# Target maximum atomic spin moment for CaCoAgAs2 (I-4m2), varying the biaxial strain in the (001) plane

This search looks for the biaxial strain in the (001) plane that brings the maximum atomic spin moment of CaCoAgAs2 (I-4m2) to 1.14 μB, within 0.01 μB, using AM05 in VASP. These calculations use structures previously relaxed with PBE. The settings open to us are limited to -1.5, -1, -0.5 and 0 %.

The first run, at 0 %, gives 1.11 μB.

First run at an end of the range: too low. Remaining settings all lie on one side, and -1 % is next, with 1.17 μB.

A linear estimate from the last two runs points to about -0.50 %. The closest available setting, -0.5 %, gives 1.14 μB.

This is within the tolerance, so the search ends.

Runs described so far, listed in the order made:

| strain (%) | max. spin moment of an atom (μB) |
|---|---|
| 0 | 1.11 |
| -1 | 1.17 |
| -0.5 | 1.14 |